Which of these 15 crystals that contain aluminium has a mean nearest-neighbour distance of 2.1346 Å, within 0.0300 Å? We'll check them one by one, using r2SCAN in VASP 6.6.1.

The table lists the mean atomic mass for each candidate. We have those numbers already.

```
candidate            mean atomic mass (u)
Al3InAs2P2 (Pm)                     50.94
Ta2Al3C4 (P6_3/mmc)                 54.54
AlNiCu2Ag (Pm)                      64.13
Al2Ga3InN6 (Pm)                     38.50
LaAl4 (I4/mmm)                      49.37
LaAlGe (I4_1md)                     79.51
NbAl (Cmme)                         59.94
Al2GaIn5Sb5P3 (Pm)                  87.47
Al5GaN6 (P4/mmm)                    24.06
AlInP2 (P3m1)                       50.94
Al5In3N8 (P3m1)                     36.96
AlIn3SbAsP2 (Ima2)                  78.76
AlAg2BS4 (I-4)                      47.72
Al3Sb2P (I-4m2)                     59.24
ZnAl4As4S (R3m)                     50.51
```

For crystals that contain aluminium, a higher mean atomic mass mostly goes with a larger mean nearest-neighbour distance. That is what earlier results show. So it guides our choice. The first run is Al5In3N8, and it gives 1.9367 Å. That's below the target. We go for a higher mean atomic mass: LaAl4, with 49.37 u. Result: 2.7522 Å. From the last two points, a straight line gives a mean atomic mass of roughly 39.97 u. Al2Ga3InN6 is closest among the rest, at 38.50 u. We get 1.9228 Å. A linear estimate from the last two results says: mean atomic mass near 41.28 u. The nearest candidate left is AlAg2BS4, with 47.72 u. Result: 2.1354 Å. Good. This is the crystal we wanted.